At which strain along [001] under uniaxial stress does NiPd2IrGe2 (P-4m2) have a transverse strain of 0.53 %? A deviation of up to 0.06 % is accepted. The search uses PET-MAD-S 1.6 calculations run in UPET. No runs can be made at settings other than -1.6, -0.8, +0.8 and +1.6 %.

At +1.6 %, the first run gives −0.56 %. Status: the value is too low. Known relation: a crystal that is stretched in one direction usually shrinks across it. Next setting: −0.8 %. Result: 0.26 %. Drawing a straight line through the last two runs puts the target at about −1.59 %. The run is made at −1.6 %, as close as possible. It gives 0.54 %. This matches the target of 0.53 % closely enough. The search ends.

Below, the runs are listed in the order in which they were carried out.

```json
[
  {"strain (%)": 1.6, "transverse strain (%)": -0.56},
  {"strain (%)": -0.8, "transverse strain (%)": 0.26},
  {"strain (%)": -1.6, "transverse strain (%)": 0.54}
]
```